### Dependence of the minimum direct gap of ZnSiN2 (Pna2_1) on strain along [010] under uniaxial stress

The strain along [010] under uniaxial stress required for ZnSiN2 (Pna2_1) to have a minimum direct gap of 3.32 eV, within a tolerance of 0.01 eV, is found through a series of PBE calculations in VASP. Calculations are available only at the settings -1.5, 0, +1.5 and +3 %.

The opening run is made at 0 % and gives 3.49 eV. To learn which way to move from a value above the target, a second calculation is carried out at +3 %. It gives 3.32 eV. This value lies within the tolerance of the target, so the search stops here.